Target: a minimum direct gap of 0.6 eV, within 0.1 eV. Candidates: 10 crystals of space group Pm. Each is calculated with rev-vdW-DF2 in Quantum ESPRESSO 7.5, one at a time.

For each candidate, the mean atomic mass is known in advance. The values are:

| candidate | mean atomic mass (u) |
|---|---|
| Ge3PbS4 | 69.17 |
| Mg2CdSnO4 | 42.97 |
| Mo4Se7S | 80.72 |
| SiAs2TeO8 | 36.13 |
| W2Mo2Te7Se | 127.65 |
| Ge2Sn2TeSe2S | 87.54 |
| Ge8Te2Se3S3 | 73.08 |
| GeSnSe2 | 87.32 |
| Pb8Te2Se3S3 | 140.37 |
| Sn8Te2Se3S3 | 96.12 |

For crystals of space group Pm, a higher mean atomic mass mostly goes with a smaller minimum direct gap. The choice of candidate follows this. We start with Mg2CdSnO4, which gives 1.0 eV. The value is above the target, so we pick a higher mean atomic mass. Ge3PbS4 has 69.17 u and gives 1.2 eV. For Ge3PbS4, the value moved the wrong way. The mean atomic mass is therefore not the only factor. The search goes on. To bring the value down, a crystal with a higher mean atomic mass is chosen. This is Sn8Te2Se3S3 (96.12 u), which gives 0.5 eV. This is the crystal sought. The search ends after three runs.